We calculate the band gap of 13 crystals that contain cadmium one by one with RPBE in SIESTA until one lands within 0.10 eV of 2.84 eV. Before these runs, PBE relaxes each crystal structure. Below, the table shows the mean atomic mass already available for all candidates.

```
candidate,structure,mean atomic mass (u)
CdTiO3,R-3,41.7
Cd3P2,Ia-3,79.8
MnCdO3,I4/mcm,43.1
Mg2ZnCd4HgTe8,Imm2,111.6
Mg5CdO6,P2/m,27.5
Zn2Cd2HgSe5,P3m1,95.1
Cd2HgSeS2,P3m1,94.8
Mn3CdTe4,P-3m1,98.5
Mg2Cd2HgSe5,P3m1,86.9
Mg2ZnCdS4,P3m1,44.3
Mg2ZnCd4S7,R-3m,56.3
Mg3Cd3Te2SeS3,P31m,70.0
Cd5Se4S,R3m,91.0
```

Among crystals that contain cadmium, those with a higher mean atomic mass mostly have a smaller band gap, according to earlier results. We use this to choose the next candidate. We start with Mg3Cd3Te2SeS3, which gives 1.27 eV. Too low. The next choice is Mg5CdO6, with a lower mean atomic mass of 27.5 u, and it returns 2.81 eV. That result matches the target within the tolerance, and this crystal is the one the search looks for.